Target: a band gap of 1.3 eV within 0.1 eV, among 12 crystals that contain sulfur. Each candidate is calculated in turn with HSE06 in VASP. Structures had been relaxed with PBE before these calculations. Each candidate's mean atomic mass is known beforehand and listed below.

\begin{tabular}{lr}
\hline
candidate & mean atomic mass (u) \\
\hline
Cs2Sc2SO3 (R-3m) & 54.47 \\
BeCdSeS (P3m1) & 58.11 \\
GaSbTeS2 (Imm2) & 76.64 \\
Be4Se3S (P-43m) & 38.13 \\
Cu2HgSiS4 (I-4) & 60.50 \\
YTlS2 (R-3m) & 89.35 \\
Cd4SeS3 (Amm2) & 78.10 \\
MgCdHg2Te3S (Pm) & 119.09 \\
HgPbS2 (P-4m2) & 117.98 \\
MgZn3S4 (P-43m) & 43.59 \\
Cu3AuSO (R3m) & 72.61 \\
Pb4Te2SeS (C2) & 149.38 \\
\hline
\end{tabular}

Among crystals that contain sulfur, those with a higher mean atomic mass have mostly had a smaller band gap in earlier results, and the choice of candidates follows this.

The search starts with Cu3AuSO, whose band gap comes out as 2.5 eV.

To bring the value down, HgPbS2 with a higher mean atomic mass (117.98 u) is calculated next: 1.3 eV.

This crystal meets the target 1.3 eV within the tolerance and ends the search after two runs.